**Search among crystals that contain bismuth for a set minimum direct gap**

The aim is to find, among 8 crystals that contain bismuth, one with a minimum direct gap of 2.4 eV to within 0.1 eV. Each candidate is calculated in turn with PBE+D3 in Quantum ESPRESSO 7.5.

Known values of the volume per atom, from earlier calculations, are as follows:

| candidate | structure | volume per atom (Å³) |
|---|---|---|
| BiBrO | P4/nmm | 21.41 |
| LaAl2BiO6 | I-42m | 10.95 |
| Ca3BiN | Pm-3m | 22.93 |
| BiPO4 | Cmcm | 13.60 |
| Bi2Te3 | R-3m | 34.50 |
| BiIO | P4/nmm | 24.97 |
| BiPSe4 | Cmcm | 29.58 |
| BiClO | P4/nmm | 19.10 |

The choice is guided by earlier results for crystals that contain bismuth: where the volume per atom is larger, the minimum direct gap is mostly smaller. The calculation for Ca3BiN, the first candidate, yields a minimum direct gap of 0.3 eV. This is too low, so the next candidate has a smaller volume per atom: LaAl2BiO6, with 10.95 Å³. It gives 2.6 eV. Linear estimate from the last two results: a volume per atom of about 11.99 Å³. The nearest remaining candidate, BiPO4 at 13.60 Å³, gives 4.1 eV. Against the rule of thumb, BiPO4 took the value further from the target. The volume per atom alone does not decide the outcome, and we go on. To bring the value down, the next candidate has a larger volume per atom. This is BiBrO at 21.41 Å³, giving 2.4 eV. That meets the target of 2.4 eV within the tolerance. The search ends here, after four runs.